Search across 12 crystals of space group P3m1 that contain sulfur. Target density: 4.970 g/cm³ ± 0.100 g/cm³. Each candidate is run with Stillinger-Weber in LAMMPS.

The table lists the known mean atomic mass of each candidate.

| candidate | mean atomic mass (u) |
|---|---|
| ZnHg3Te2S2 | 123.3 |
| Zn3Cd3Se5S | 80.0 |
| Zn5CdTe3S3 | 76.5 |
| Zn3Hg3SeS5 | 86.4 |
| Cd3TeSeS | 96.0 |
| Cd3Se2S | 87.9 |
| Cd4TeS3 | 84.2 |
| Hg3TeS2 | 132.2 |
| ZnCd2SeS2 | 72.2 |
| ZnCd2HgSe2S2 | 89.1 |
| Zn2CdTeS2 | 72.5 |
| CdS | 72.2 |

For crystals of space group P3m1 that contain sulfur, a higher mean atomic mass has mostly gone with a higher density in earlier results. That trend steers the selection.

CdS is run first and gives 4.830 g/cm³.

Result too low. Next candidate Zn5CdTe3S3, mean atomic mass 76.5 u, higher than before. Result 5.135 g/cm³.

From a linear estimate, the target lies at a mean atomic mass of about 74.2 u. Zn2CdTeS2 has 72.5 u and yields 4.989 g/cm³.

Match found after three runs: this is the crystal that was sought.